For ZnCdTeSe (Pmm2), I searched for the biaxial strain in the (001) plane that gives a maximum zone-centre phonon frequency without LO shift of 190.46 cm⁻¹ within 0.40 cm⁻¹, using calculations with LDA in GPAW. I could only run the calculations at -2, -1, 0, +1 and +2 %.

My first run, at 0 %, gave 193.68 cm⁻¹.

Since the result was too high and a single run did not show the direction, I ran a second calculation at +2 %, which gave 190.64 cm⁻¹.

That is close enough to the target of 190.46 cm⁻¹, and the search ended after two runs.